### Adjustment of strain along [100] under uniaxial stress toward a set transverse strain for SrO2 (I4/mmm)

The target was a transverse strain of -0.46 % for SrO2 (I4/mmm), within 0.05 %, reached by varying the strain along [100] under uniaxial stress. The calculations used HSE06 in the unnamed plane-wave code. Runs were possible only at -2, -1, +1 and +2 %.

The search started at -2 %, which gave 0.55 %. The last value came out too high. As a crystal that is stretched in one direction usually shrinks across it, the appropriate side was clear, and -1 % produced 0.27 %.

From a straight line through the last two points, the target lay at about +1.6 %. A run at the nearest available setting, +2 %, returned -0.56 %. Results at -1 % and +2 % lay above and below the target, so +1 % was chosen next, giving -0.29 %. The search ended without a match. Neighbouring settings +1 % and +2 % bracketed -0.46 %, yet both missed the tolerance. +2 % came nearest with -0.56 %, and a straight line between the two results crossed the target near +1.6 %.